## Search among films that contain aluminium for a given ionisation energy

The search is for a crystal among 12 films that contain aluminium whose ionisation energy is 5.09 eV within 0.05 eV. Calculations with r2SCAN in the unnamed code are done for one candidate at a time.

From earlier calculations, band gap is available for every candidate and is given in the table below.

```
candidate          crystal structure                     film  band gap (eV)
GaAlP2(010)                   Pmc2_1                   13.3 Å           1.95
Al2PN(11-20)                    P3m1                    5.2 Å           1.85
Al3InSb3As(11-20)                R3m                    4.3 Å           1.03
GaAlN2(11-20)                   P3m1                    7.9 Å           2.60
AlN(110)                 zinc blende                    6.2 Å           3.01
AlCu2BS4(100)                    I-4                    7.6 Å           1.46
Sc2AlCu3O6(11-20)                  –  10 Å, Al at the surface           2.50
ScAl6In2N9(11-20)                  –  10 Å, Sc at the surface           1.94
Al4GaSb5(11-20)                  R3m                    6.5 Å           0.29
AlBN2(010)                    Pmc2_1                   10.1 Å           2.56
AlInO3(11-20)                    R3c                    5.2 Å           2.18
Al2InN3(11-20)                  P3m1                    4.9 Å           1.11
```

The choice was guided by a trend seen in earlier results for films that contain aluminium: a larger band gap mostly comes with a higher ionisation energy.

A first calculation for AlBN2(010) yields 5.40 eV. As the result is above the target, AlInO3(11-20) was chosen next for its smaller band gap (2.18 eV). This gives 6.62 eV. Against expectation from band gap, the result for AlInO3(11-20) is further off. Thus band gap is not all that counts, and the search proceeds. As the result is above the target, Al4GaSb5(11-20) was chosen next for its smaller band gap (0.29 eV). This gives 5.09 eV. This crystal meets the tolerance and is the one that was looked for.